## Biaxial strain in the (001) plane required for a given density in NiWO4 (P2/c)

The search determines the biaxial strain in the (001) plane at which the density of NiWO4 (P2/c) reaches 7.449 g/cm³ to within 0.010 g/cm³, using PET-OMat-S calculations in UPET. The runs are restricted to -1.5, -0.75, 0, +0.75 and +1.5 %.

Run one, at 0 %, gives 7.566 g/cm³. It is known that stretching a crystal usually lowers its density. As the value obtained so far is too high, +0.75 % is chosen next and yields 7.492 g/cm³. A straight line through the last two runs reaches the target at about +1.19 %, and the nearest available setting, +1.5 %, gives 7.420 g/cm³. The search finds no suitable setting. Results for +0.75 % and +1.5 %, which are neighbours, bracket 7.449 g/cm³ without either falling within the tolerance. Interpolating linearly between them gives about +1.20 %, while the closest actual setting is +1.5 %, at 7.420 g/cm³.